Among 12 crystals of space group I-4m2, the task is to identify a crystal whose Young's modulus equals 42.4 GPa within 4.0 GPa. Each candidate in turn is calculated with PET-OMAD-S in UPET 0.3.1.

The following table collects the mean nearest-neighbour distance of every candidate, taken from earlier calculations.

| candidate | mean nearest-neighbour distance (Å) |
|---|---|
| AlIn2AsN2 | 2.15 |
| MgCd4SeS4 | 2.51 |
| Si4Ge5Pb | 2.44 |
| MgZn2Se3 | 2.47 |
| Cd4HgS5 | 2.53 |
| HfMoN | 2.11 |
| LuYV2O8 | 1.80 |
| Ga3BiN2 | 2.15 |
| Al2InSbP2 | 2.47 |
| Be2CdS3 | 2.18 |
| AlIn2SbP2 | 2.52 |
| Al3As2P | 2.42 |

The choice was guided by a trend seen in earlier results for crystals of space group I-4m2, namely that a larger mean nearest-neighbour distance mostly comes with a lower Young's modulus. The first candidate is Ga3BiN2, and its Young's modulus comes out as 56.2 GPa. Since the result lies above the target, the next candidate should have a larger mean nearest-neighbour distance. This is Be2CdS3, with 2.18 Å, and its calculation gives 98.7 GPa. With Be2CdS3, the result moved in the direction opposite to the one suggested by the mean nearest-neighbour distance. The rule of thumb is thus only approximate, and the search proceeds. Since the result lies above the target, the next candidate should have a larger mean nearest-neighbour distance. This is Al3As2P, with 2.42 Å, and its calculation gives 95.5 GPa. This is too high, so a crystal with a larger mean nearest-neighbour distance is tried next: Cd4HgS5, whose mean nearest-neighbour distance is 2.53 Å. It gives 44.5 GPa. Since this lies within the tolerance, the crystal in question is the one sought, and the search stops after four runs.